A screen of crystals of three elements for a chosen minimum direct gap

We search 11 crystals of three elements for one with a minimum direct gap of 0.5 eV to within 0.1 eV. Candidates are calculated one after another using HSEsol in VASP 6.6.1. The crystal structures had been relaxed with r2SCAN+D3(BJ) before these calculations. For all candidates, the mean atomic mass is known in advance, as given in the following table.

<table>
<tr><th>candidate</th><th>mean atomic mass (u)</th></tr>
<tr><td>Ga2TeSe (R3m)</td><td>86.5</td></tr>
<tr><td>In2TeSe (R3m)</td><td>109.1</td></tr>
<tr><td>BiSbTe3 (R3m)</td><td>142.7</td></tr>
<tr><td>HfPtSe4 (P2/m)</td><td>114.9</td></tr>
<tr><td>ZrSn3Se8 (P-3m1)</td><td>89.9</td></tr>
<tr><td>InSbSe3 (R3m)</td><td>94.7</td></tr>
<tr><td>W4Te3Se5 (Cm)</td><td>126.1</td></tr>
<tr><td>Cu2SO4 (P2/c)</td><td>31.9</td></tr>
<tr><td>ScHO2 (Cmc2_1)</td><td>19.5</td></tr>
<tr><td>WMoS4 (Cm)</td><td>68.0</td></tr>
<tr><td>Sb4Te5Se (Cm)</td><td>120.4</td></tr>
</table>

Earlier results for crystals of three elements show that those with a higher mean atomic mass mostly have a smaller minimum direct gap. This tendency guides the choice among the candidates.

A first calculation for WMoS4 yields 2.1 eV.

Because this is too high, the search moves to In2TeSe, a crystal with a higher mean atomic mass of 109.1 u. Its result is 0.7 eV.

A linear estimate from the last two results places the target near a mean atomic mass of 115.0 u. The closest remaining candidate is HfPtSe4 (114.9 u), which yields 1.2 eV.

The calculation for HfPtSe4 does not follow the rule of thumb, since the result moves away from the target. Other factors besides the mean atomic mass matter, so we continue. Since the result is too high, the next candidate should have a higher mean atomic mass. We choose W4Te3Se5, with 126.1 u, and obtain 1.5 eV.

Against the expected trend, W4Te3Se5 moves the result away from the target, which shows that the mean atomic mass is not all that counts. We continue the search. With the result above the target, we continue with BiSbTe3, whose mean atomic mass is higher at 142.7 u. It gives 0.5 eV.

The search thus ends with this crystal, which meets the target within the tolerance.